In this exercise we ask at which share of Se replaced by S the longitudinal speed of sound of Sn3PbSe4 (Pm-3m) reaches 3.485 km/s, within 0.030 km/s. We answer the question with PET-OMat-S calculations in UPET 0.3.1. For this task, the runs have been set up at 0, 25, 50, 75 and 100 % and at no other settings.

At 0 %, where we start, the calculation gives 3.440 km/s. Run one took an extreme setting and fell short. Settings on one side are all that is left. Trying 50 % gives 3.618 km/s. One of the runs at 0 % and 50 % is above the target and the other below, so we choose 25 % between them. The result is 3.505 km/s. That is close enough to the target of 3.485 km/s, and the search stops after three runs. An interpolation between the runs places the exact value of 3.485 km/s at about 17.3 %.